# Searching among crystals of 5 elements for a crystal with a chosen band gap

This search looks among 14 crystals of 5 elements for a band gap of 1.14 eV within 0.10 eV. Each candidate is calculated in turn with PBEsol in VASP 6.6.1.

Earlier calculations already provide mean nearest-neighbour distance for all candidates, summarised in this table.

<table>
<tr><th>candidate</th><th>structure</th><th>mean nearest-neighbour distance (Å)</th></tr>
<tr><td>AlGa3InAs4P</td><td>Cm</td><td>2.438</td></tr>
<tr><td>Mg3Cd5Hg2Se8S2</td><td>Pm</td><td>2.568</td></tr>
<tr><td>Mg3CdSi2Ge2N8</td><td>P1</td><td>1.864</td></tr>
<tr><td>KNaTaNbO6</td><td>Pmmm</td><td>2.146</td></tr>
<tr><td>HfTiZn2Cd2Pd2</td><td>Pmm2</td><td>2.731</td></tr>
<tr><td>NaLiLa2Sn4O12</td><td>Pm</td><td>2.108</td></tr>
<tr><td>AlGaIn2SeS3</td><td>Pm</td><td>2.443</td></tr>
<tr><td>HfTiSiSnO8</td><td>Pmmm</td><td>1.938</td></tr>
<tr><td>CoNi2PdSi2Ge2</td><td>Pmm2</td><td>2.358</td></tr>
<tr><td>Hf3Si2GeSn2O16</td><td>Pmm2</td><td>1.888</td></tr>
<tr><td>YScTaNbO8</td><td>P2</td><td>1.959</td></tr>
<tr><td>MgZn3Te2SeS</td><td>Pm</td><td>2.460</td></tr>
<tr><td>Zn2CdHgSe2S2</td><td>Pm</td><td>2.420</td></tr>
<tr><td>CaLiGeHO4</td><td>P2_1</td><td>1.631</td></tr>
</table>

For crystals of 5 elements, earlier results indicate that band gap mostly falls where mean nearest-neighbour distance is larger. The search uses this to pick candidates.

The first candidate is Mg3CdSi2Ge2N8, with a band gap of 2.45 eV. Too high. Next is KNaTaNbO6, whose mean nearest-neighbour distance of 2.146 Å is larger, with a result of 1.82 eV. Joining the last two results by a straight line gives a mean nearest-neighbour distance of about 2.450 Å. AlGaIn2SeS3, with 2.443 Å, is nearest among those left and yields 1.14 eV. That matches 1.14 eV closely enough, so the search stops after three runs.